Among 11 crystals of four elements, a formation energy of -1.0803 eV/atom, within 0.0800 eV/atom, is sought. Each candidate is calculated in turn with PBEsol in SIESTA.

The following table gives the known mean atomic mass of each candidate.

```
candidate   structure  mean atomic mass (u)
Ag6AsPO8          P23                 55.07
KLaAl2Ge2        Pmm2                 62.87
LuScFe4O8        C2/m                 40.81
AlGaAsP           R3m                 50.65
YAl2InO6         Imm2                 35.37
Sr2FeMoS6       Fm-3m                 51.94
MnNiPdPt         Pmmm                103.78
HfSn3Se2S6         C2                 73.74
ZnCu2GeTe4      I-42m                 96.94
Ba4Bi2PN         Amm2                126.53
YSc3InN5         I4mm                 40.86
```

Among crystals of four elements, those with a higher mean atomic mass have mostly had a higher formation energy in earlier results, and the search uses this.

1. Starting with ZnCu2GeTe4 gives a formation energy of -0.0201 eV/atom.
2. This is too high, so the next candidate has a lower mean atomic mass: KLaAl2Ge2, with 62.87 u. It gives -0.3453 eV/atom.
3. Too high. Next is a crystal with a lower mean atomic mass: LuScFe4O8, at 40.81 u. It gives -2.0960 eV/atom.
4. The last two results, joined by a straight line, suggest a mean atomic mass of about 53.61 u. The nearest candidate still available is Ag6AsPO8 at 55.07 u. It gives -0.8012 eV/atom.
5. Drawing a straight line through the two most recent results points to a mean atomic mass of roughly 52.00 u. Among the candidates left, Sr2FeMoS6 lies closest, at 51.94 u, and its calculation returned -1.0481 eV/atom.

That is close enough to the target, and this crystal is the one looked for.